Choice of the biaxial strain in the (100) plane for a prescribed minimum direct gap of Mg2Al3GaO8 (C2/m)

At which biaxial strain in the (100) plane does Mg2Al3GaO8 (C2/m) attain a minimum direct gap of 4.002 eV (tolerance 0.010 eV)? This is addressed with PBE calculations performed in VASP 6.6.1. Calculations are available only at the following settings: -2.4, -1.6, -0.8 and 0 %.

The search starts at -1.6 %, giving 3.929 eV.

Too low. To determine the trend, a second run is made at -2.4 %, yielding 3.995 eV. The target of 4.002 eV is thus reached within tolerance after two runs.